**Finding the share of Ti replaced by Hf that gives Ba2SrTi3O9 (Cmmm) the wanted band gap**

So here's the problem: for Ba2SrTi3O9 (Cmmm), what share of Ti replaced by Hf gives a band gap of 3.15 eV, to within 0.10 eV? We'll work it out with mBJ calculations in VASP. We took the structures as relaxed with r2SCAN and then ran the calculations on them. The set of possible runs is limited to 0, 33.3, 66.7 and 100 %.

The first run, at 0 %, gives 2.72 eV. So the opening run was at the edge of the range, and it gave too low a value. There is no room to go further out, which means every remaining candidate is on one side. We take 33.3 % next and get 3.09 eV. This result is within the tolerance, which ends the search.